The task is to find a crystal among 10 crystals that contain indium whose band gap is 0.70 eV. A deviation of 0.02 eV is allowed. We calculate one candidate after another with PBEsol+D3(BJ) in Quantum ESPRESSO. The crystal structures were relaxed beforehand with PBE+D3(BJ). Each candidate comes with a known mean atomic mass. Here are the values.

```
candidate          mean atomic mass (u)
GaInSe2 (P-3m1)                   85.62
Ga2In2Se3S (P3m1)                 79.76
GaInSe2 (R3m)                     85.62
InSe (NiAs type)                  96.90
GaInSeS (P3m1)                    73.89
In2Se3 (R-3m)                     93.31
InTe (P6_3/mmc)                  121.21
GaInSe2 (P-6m2)                   85.62
InS (C2/m)                        73.44
In2Se3 (P3m1)                     93.31
```

Earlier data on crystals that contain indium help here. In these, the band gap is mostly smaller where the mean atomic mass is higher. This tells us which candidate to try.

We begin with GaInSe2 (R3m), which gives 0.26 eV. We are below the target. Next is InS, with a lower mean atomic mass of 73.44 u. Its result is 0.71 eV. This is the crystal we were looking for. The search stops here.